**Tuning the density of Ni5Pd3Si8 (Pm) through the biaxial strain in the (010) plane**

We determine, through calculations with MACE-MPA-0 in MACE, the biaxial strain in the (010) plane at which the density of Ni5Pd3Si8 (Pm) equals 6.54 g/cm³ within 0.01 g/cm³. Only the settings -3, -1.5, 0, +1.5 and +3 % were available for the calculations, and any answer must be drawn from them.

Starting at 0 %, the calculation returns 6.62 g/cm³.

The value so far was too high. Because stretching a crystal usually lowers its density, the next run used +1.5 %, which gave 6.58 g/cm³.

A linear estimate from the last two runs points to about +3.0 %, so we run at +3 %, the closest available setting, and obtain 6.54 g/cm³.

This meets the target of 6.54 g/cm³ within the tolerance, and the search stops.